## Finding the share of Co replaced by Cu that gives CoGe (P2_13) the wanted lattice parameter a

Goal: find the share of Co replaced by Cu at which CoGe (P2_13) has a lattice parameter a of 4.654 Å, give or take 0.003 Å. Method: PBE in GPAW. For this check, the available settings are 0, 6.25, 12.5 and 25 %, so the answer has to come from one of those.

Run 1 at 0 % comes out at 4.639 Å.

The value from the first run is too low, and that run used the end setting of the range. So the only settings worth trying are on the opposite side. With 6.25 % the result is 4.652 Å. This one is inside the tolerance, and the search ends with two runs.